**Crystals that contain beryllium: which one has the wanted effective hole mass**

We look for an effective hole mass of 0.436 mₑ, within 0.010 mₑ, among 13 crystals that contain beryllium. One crystal is calculated at a time. The method is LDA, and the program is GPAW 26.7.0. The input structures had been relaxed with r2SCAN. Each candidate has a known band gap from previous calculations. The table shows these values.

| candidate | structure | band gap (eV) |
|---|---|---|
| HfBeAg2S4 | I-42m | 1.7 |
| Zn2BeHg3S6 | Cm | 0.3 |
| Zn2BeSe2S | Imm2 | 1.9 |
| Be4Se3O | P-43m | 1.7 |
| Mg2BeCd2HgS6 | Pm | 1.4 |
| Be3Cd3SeS5 | P3m1 | 1.4 |
| Zn2BeS3 | P3m1 | 2.6 |
| ZnBeTe2 | Pmc2_1 | 1.8 |
| Zn4Be2Cd3Hg3S12 | Cm | 0.6 |
| Mg2BeCd2HgSe6 | Pm | 0.9 |
| Be5CdTe6 | P31m | 2.3 |
| BeGeAs2 | I-42d | 0.6 |
| BeCd2SeS2 | Imm2 | 1.3 |

The choice of candidate relies on earlier results for crystals that contain beryllium. In those results, the effective hole mass is mostly larger where the band gap is larger.

The first candidate is HfBeAg2S4. Its effective hole mass comes out as 3.870 mₑ. This is too high. So a crystal with a smaller band gap is next: Zn2BeHg3S6, with 0.3 eV. It gives 0.175 mₑ. The value is too low. The next crystal, BeGeAs2, has a larger band gap of 0.6 eV. The result is 0.162 mₑ. BeGeAs2 did not follow the tendency. Its result is further from the target. The band gap is not the whole story, and the search goes on. Since the result falls short of the target, the search turns to Mg2BeCd2HgSe6, whose band gap is larger, at 0.9 eV. Its result is 0.255 mₑ. This lies below the target. Next is BeCd2SeS2, whose band gap is larger, at 1.3 eV. Its result is 0.303 mₑ. The last result is too low. A larger band gap should help, so Mg2BeCd2HgS6 (1.4 eV) is calculated. It gives 0.432 mₑ. This matches the target of 0.436 mₑ within the tolerance. The search ends with this crystal.